Which of 11 films with (001) faces that contain antimony reaches a surface energy of 0.556 J/m²? A deviation of up to 0.020 J/m² is accepted. The candidates are calculated one after the other, using PET-OMat-S in UPET 0.3.1.

Known values of the mean nearest-neighbour distance from earlier calculations are listed for all candidates.

| candidate | crystal structure | film | mean nearest-neighbour distance (Å) |
|---|---|---|---|
| PdSb2(001) | Pa-3 | 9.7 Å | 2.6663 |
| In2Ni3Sb2(001) | C2/m | 10.3 Å | 2.5715 |
| CoSbS(001) | P2_13 | 8.8 Å | 2.3040 |
| Cu2Sb(001) | P4/nmm | 12.3 Å | 2.6085 |
| AuSb2(001) | Pa-3 | 10.0 Å | 2.7301 |
| LaSb(001) | rock salt | 9.8 Å | 3.2267 |
| ScSb(001) | rock salt | 14.7 Å | 2.9076 |
| Ti3Sn2Sb2(001) | C2/m | 10.7 Å | 2.7780 |
| OsSbSe(001) | P2_1/c | 11.8 Å | 2.4913 |
| GeSb(001) | rock salt | 11.4 Å | 2.7577 |
| CoSb2(001) | P2_1/c | 5.8 Å | 2.4639 |

Earlier results cover films with (001) faces that contain antimony. Within this group, the surface energy is mostly lower when the mean nearest-neighbour distance is larger. This trend guides the next choice.

1. The first candidate is AuSb2(001). Its surface energy comes out as 0.279 J/m².
2. The value lies below the target. So the next candidate should have a smaller mean nearest-neighbour distance. CoSb2(001) is chosen, at 2.4639 Å. Its result is 0.660 J/m².
3. Linear estimate: mean nearest-neighbour distance of about 2.5366 Å. Nearest remaining candidate: In2Ni3Sb2(001), at 2.5715 Å. Result: 0.885 J/m².
4. The result for In2Ni3Sb2(001) moved away from the target. This goes against the rule of thumb. The mean nearest-neighbour distance is not all that counts. Since the value is too high, PdSb2(001) follows. Its mean nearest-neighbour distance of 2.6663 Å is larger. The calculation gives 0.412 J/m².
5. By a straight line through the last two points, the target needs a mean nearest-neighbour distance of about 2.6374 Å. Of the remaining crystals, Cu2Sb(001) is closest with 2.6085 Å. It yields 0.565 J/m².

This is the crystal looked for. The search concludes.